**Finding the biaxial strain in the (11-20) plane that gives ScGaN2 (P3m1) a target mean nearest-neighbour distance**

The search looks for the biaxial strain in the (11-20) plane that brings the mean nearest-neighbour distance of ScGaN2 (P3m1) to 2.0018 Å within 0.0010 Å, using LDA calculations in CP2K. Runs are possible only at 0, +1.5, +3 and +4.5 %.

Starting at 0 %, the result is 1.9730 Å.

It is known that stretching a crystal usually moves its atoms apart. As the value so far is too low, +1.5 % is chosen next and yields 1.9810 Å.

The linear estimate from the last two runs is about +5.4 %. The next run uses the nearest available setting, +4.5 %, and gives 2.0015 Å.

With this result inside the tolerance, the search for 2.0018 Å is complete.